# Finding the share of Sc replaced by Al that gives Sc5InN6 (C2/m) the wanted band gap

We want to find the share of Sc replaced by Al at which Sc5InN6 (C2/m) has a band gap of 2.472 eV, give or take 0.100 eV. To find it, we run PBE in Quantum ESPRESSO 7.5. Runs exist for 0, 20, 60, 80 and 100 %. Those are the only settings we can pick from.

Our first setting is 20 %, and it gives 0.817 eV. That's under the target, and a single run doesn't show the direction. So we try 80 %, and that gives 2.412 eV. Since this is within the tolerance of the target value, there is no need for another run.